The aim is to find which of 15 crystals of space group Pm-3m has a Young's modulus of 216 GPa, to within 9 GPa. The Young's modulus is calculated with PBE in VASP, one candidate at a time.

Values of the mean nearest-neighbour distance for all candidates, obtained in earlier calculations, are collected in the table below.

| candidate | mean nearest-neighbour distance (Å) |
|---|---|
| Y4PS3 | 2.781 |
| Fe3PdN | 2.089 |
| Na4ClF3 | 2.524 |
| Li4I3Cl | 2.928 |
| Ba4Se3S | 3.302 |
| HgPd3C | 2.273 |
| Sr3CdF8 | 2.459 |
| Zn4Se3S | 2.654 |
| Na3TlTe3 | 3.156 |
| YGa3N4 | 2.256 |
| Y3PbC | 2.662 |
| Ti4CN3 | 2.134 |
| Pb4SeS3 | 3.034 |
| K8SeO3 | 2.930 |
| CeZr3O8 | 2.242 |

Earlier results for crystals of space group Pm-3m show that those with a larger mean nearest-neighbour distance mostly have a lower Young's modulus. This trend, which holds for crystals of space group Pm-3m, guides the choice of candidates.

Beginning with Y4PS3, the result is 138 GPa. The result is below the target, which points to a crystal with a smaller mean nearest-neighbour distance. Na4ClF3, whose mean nearest-neighbour distance is 2.524 Å, gives 55 GPa. The result for Na4ClF3 moved away from the target, against the rule of thumb, so mean nearest-neighbour distance is not all that counts. The search continues. Since the result falls short of the target, Fe3PdN is chosen next for its smaller mean nearest-neighbour distance of 2.089 Å. Its value is 220 GPa. The search therefore ends here, after three runs, with this crystal as the answer.